### A shear modulus to order: picking from crystals that contain copper

One by one, 13 crystals that contain copper can be calculated with PET-OMat-S in UPET. The question is which of them has a shear modulus of 56 GPa, within 2 GPa.

Each candidate's volume per atom has been calculated before. The values are as follows.

```
candidate	volume per atom (Å³)
InNi2Cu (I4/mmm)	13.3
Cu5AuSn6 (P-3m1)	20.1
V2MnCuSe7 (C2)	23.9
CoCu2 (fluorite)	13.8
NaVCuN2 (P-4m2)	13.7
VCu3SeS3 (R3m)	20.4
Ti3Cu (Pm-3n)	15.5
Ti2Al2Cu3Ag (Pm)	14.7
VZnCu2S4 (I-4)	18.8
CoCu8 (I4/mmm)	11.7
Cu3BrCl2 (Immm)	17.6
LiGa2CuTe4 (I-42m)	29.1
Cu2Au3Pd2Si3 (P2/m)	15.8
```

Within crystals that contain copper, earlier results link a larger volume per atom to a lower shear modulus in most cases. That link steers the choice. We begin with LiGa2CuTe4. Its shear modulus comes out as 18 GPa. The value falls short, which calls for a smaller volume per atom. Next comes Cu3BrCl2, with 17.6 Å³, and it yields 10 GPa. With Cu3BrCl2, the result drifts away from the target instead of toward it, so factors besides volume per atom play a part. The search moves on. Since the result is too low, the search turns to InNi2Cu, whose volume per atom is smaller at 13.3 Å³. Its result is 56 GPa. The value lies within the tolerance, which makes this crystal the answer to the search.